Target: a lattice parameter b of 4.0471 Å for La2AuSi3Ge3 (Amm2), within 0.0070 Å. The setting varied is pressure, and the lattice parameter b is calculated with PET-MAD-S 1.6 using UPET 0.3.1. Only the following settings can be checked: 0, 1, 2 and 4 GPa.

At 0 GPa, the starting point, the result is 4.1087 Å.

So far the value is too high, and pressure usually shortens the lattice parameters. On that basis 1 GPa is next. Outcome: 4.0870 Å.

Drawing a straight line through the last two results puts the target near 2.8 GPa. At 2 GPa, the nearest setting available, the result is 4.0668 Å.

Continuing in the same direction to 4 GPa yields 4.0305 Å.

Since the results for 2 GPa and 4 GPa enclose the target of 4.0471 Å and both lie outside the tolerance, no available setting works. Of the two, 4 GPa is closer, giving 4.0305 Å. A straight line between them meets the target near 3.1 GPa.

Run log, in chronological order:

```
pressure (GPa)   b (Å)
0               4.1087
1               4.0870
2               4.0668
4               4.0305
```